The target is a minimum direct gap of 1.11 eV for GeSnSe4 (I-4), within 0.01 eV. To find the biaxial strain in the (001) plane that gives it, runs with PBEsol in VASP were made. Runs are restricted to -0.8, 0, +0.8 and +1.6 %, and no intermediate settings can be computed.

The search begins at +1.6 %, which gives 1.20 eV. A value that is too high, from a first run at an extreme setting, leaves settings on one side only. Next in line was +0.8 %, which gave 1.17 eV. From a linear estimate through the last two runs, the target lies at about -0.80 %. The closest setting, -0.8 %, gives 1.11 eV. Since the result falls within the tolerance of the target, the search ends.